We looked for the share of Si replaced by Ge at which the lattice parameter a of Si3SnO8 (Pmmm) comes to 2.82 Å, allowing a tolerance of 0.01 Å. Each run used MACE-MPA-0 in MACE. Bear in mind that we can only look at 0, 33.3, 66.7 and 100 %, since those are the settings for which runs can be done here.

The first run, at 66.7 %, gives 2.93 Å. The value is above the target. With only one point the direction is not yet known, so we tried 0 % next and got 2.81 Å. This is within the tolerance of the target, so the search stops here after two runs. By interpolation between the runs, the value would equal 2.82 Å at roughly 5.6 %.